Target: an effective electron mass of 0.324 mₑ, within 0.010 mₑ, among 12 crystals that contain magnesium. Method: r2SCAN in VASP 6.6.1, one candidate per run. The minimum direct gap of each candidate is known from earlier calculations and is listed in the table below.

| candidate | minimum direct gap (eV) |
|---|---|
| Mg3Te2Se (Imm2) | 2.825 |
| MgZnGe2O6 (Cm) | 1.085 |
| Mg3ZnSi2O8 (R-3m) | 4.550 |
| Mg2NbAlO6 (Fm-3m) | 2.443 |
| MgSe (rock salt) | 3.445 |
| MgHgTe2 (P3m1) | 0.608 |
| Mg6WSO12 (R-3) | 3.445 |
| Y2Mg3P4 (P-43m) | 2.057 |
| MgPb2TeO6 (Fm-3m) | 3.409 |
| Mg2AsI (R3m) | 1.233 |
| Mg2HfTiO6 (Fm-3m) | 1.922 |
| Mg2SiO4 (Pnma) | 5.672 |

A guide for the search comes from earlier results for crystals that contain magnesium. Within this group, a larger minimum direct gap mostly goes with a larger effective electron mass.

We start with MgHgTe2. Its effective electron mass comes out as 0.067 mₑ.

The result lies below the target, which points to a larger minimum direct gap. The next candidate is MgZnGe2O6, with 1.085 eV, and it gives 0.271 mₑ.

A straight line through the last two results puts the target at a minimum direct gap of about 1.209 eV. Of the remaining candidates, Mg2AsI comes nearest (1.233 eV), and it gives 0.199 mₑ.

The result for Mg2AsI moved away from the target, against the rule of thumb, so the minimum direct gap is not all that counts. The search continues. Since the value is too low, the next crystal should have a larger minimum direct gap. The choice is Mg2HfTiO6, at 1.922 eV, and it yields 0.322 mₑ.

The result matches the target of 0.324 mₑ within the tolerance, and this crystal is the one sought. The search ends after four runs.